**Screening crystals that contain aluminium for a given formation energy**

The aim is to find which of 10 crystals that contain aluminium has a formation energy of -0.23 eV/atom, within 0.04 eV/atom. The formation energy is calculated with PET-OMAD-S in UPET 0.3.1, one candidate at a time. From earlier calculations, the mean nearest-neighbour distance is known for every candidate. The values are shown below.

```
candidate     structure  mean nearest-neighbour distance (Å)
ZnAlSbTe            R3m                               2.6264
Al2GaAs2P         I-4m2                               2.4166
AlGa7Sb8           P3m1                               2.6449
AlRu3             Pm-3n                               2.4628
MgAl               R-3m                               2.9786
Sc4Al2GaInN8       P2/m                               2.1439
AlBN2              P3m1                               1.6420
ScAl2InN4          R-3m                               2.1208
YAlBN3             P3m1                               1.7886
Al3Cu3Ir2          P3m1                               2.4692
```

For crystals that contain aluminium, earlier results show a general trend: where the mean nearest-neighbour distance is larger, the formation energy is mostly higher. This trend guides the choice.

1. Starting with AlGa7Sb8, the search obtains a formation energy of -0.12 eV/atom.
2. Since the result is above the target, a crystal with a smaller mean nearest-neighbour distance is chosen next. This is ZnAlSbTe, whose mean nearest-neighbour distance is 2.6264 Å, and its result is -0.26 eV/atom.

That result is within the tolerance, so this is the crystal that was sought.